## Identifying a crystal with a required minimum direct gap among crystals of three elements

This section describes a search among 12 crystals of three elements for a minimum direct gap of 4.185 eV (tolerance 0.200 eV). Candidates were calculated sequentially with PBEsol+D3(BJ) in Quantum ESPRESSO.

For reference, the values of mean nearest-neighbour distance obtained in earlier calculations are summarised below for all candidates.

```
candidate	mean nearest-neighbour distance (Å)
Al4As3P (Pmm2)	2.3953
GaAlN2 (P-4m2)	1.8986
LaAlO3 (R-3c)	2.0061
InCuO2 (R-3m)	1.9013
BPO4 (I-4)	1.4771
AlBP2 (P3m1)	2.0650
GaAlSb2 (P-4m2)	2.6256
KSbF6 (P4_2/mcm)	1.9900
GaAlAs2 (P-4m2)	2.4327
B3As2P (Imm2)	1.9778
GaAlP2 (P3m1)	2.3386
Mg3ZnO4 (Pm-3m)	2.0964
```

Previous results for crystals of three elements show a general tendency for the minimum direct gap to be smaller when the mean nearest-neighbour distance is larger, and candidates were chosen with this in mind. The calculation for GaAlAs2, the first candidate, gives 1.154 eV. Since the result is too low, a candidate with a smaller mean nearest-neighbour distance was selected, namely GaAlN2 (1.8986 Å), which gives 2.894 eV. A straight line through the last two results puts the target at a mean nearest-neighbour distance of about 1.5023 Å. Of the remaining candidates, BPO4 comes closest (1.4771 Å), and it gives 7.709 eV. The search ended without success. Judging from the values already computed and from the rule by which candidates were chosen, a suitable crystal would have its mean nearest-neighbour distance in the range 1.4771 Å to 1.8986 Å. No remaining candidate meets this condition. Of those calculated, GaAlN2 came closest, at 2.894 eV.